For Al3In (I4/mmm), I need the biaxial strain in the (001) plane that brings the in-plane stress to -1.54 GPa, within 0.10 GPa. The runs use PET-OMat-S in UPET 0.3.1. Runs are possible at -2, -1, +1 and +2 % only.

First run, at +1 %: 0.61 GPa. Current result: too high. Because more stretching needs more tensile stress, the next setting is -1 %. It gives -0.77 GPa. Drawing a straight line through the last two results, I expect the target at about -2.1 %. At -2 %, the nearest setting, the result is -1.57 GPa. This result is within the tolerance, so no further runs are needed.